A volume per atom of 16.23 Å³, within 0.04 Å³, was sought for Ag (fcc) by varying the pressure. All runs were performed with PBEsol in GPAW 26.7.0. Only the values 0, 1.5, 3, 4.5 and 6 GPa can be sampled in the calculations.

At 0 GPa, the first calculation yielded 16.62 Å³. Because pressure lowers the volume per atom, a value that is too high indicates on which side the next setting should lie. Accordingly, 3 GPa was tried, with a result of 16.23 Å³. The target of 16.23 Å³ was thus met within the tolerance, and no further runs were made.